**Which value of the pressure brings MgO (rock salt) to the wanted electronic permittivity**

To see where the electronic permittivity of MgO (rock salt) comes to 3.247 within 0.005, I varied the pressure and calculated each case with PBEsol in the unnamed code. Any run I do has to be at one of 0, 5, 10 and 20 GPa, as no other settings are possible.

My first run, at 10 GPa, gave 3.183.

This was too low. To see which way the value moves, I ran 0 GPa as well and got 3.246.

That falls within the tolerance, so I did not need further runs. It took two runs in all.